At which biaxial strain in its plane does the film height of CdIBr (single layer) reach 3.220 Å, within 0.005 Å? Calculations with WC in SIESTA 5.4.2 answer this. The data set covers -0.8, 0, +0.8 and +1.6 % and no other settings.

The search begins at 0 %, with a result of 3.284 Å. Too high. A single run gives no direction, so we try +1.6 %. The result is 3.222 Å. This is within the tolerance. The search ends here.